Here the number of layers is varied until the band gap of MoSe2 (R3m) lies within 0.04 eV of 0.83 eV. Every run uses LDA and the program SIESTA. The calculations can be carried out only at the following settings: 1, 2, 3 and 4 layers.

The first run, at 3 layers, gives 0.90 eV. Since the result is too high and its trend is not yet known, a second calculation is carried out at 1 layer, giving 1.61 eV. This was a step in the wrong direction. A run at 4 layers, on the other side, returns 0.81 eV. This lies within the tolerance, so we are finished after three runs.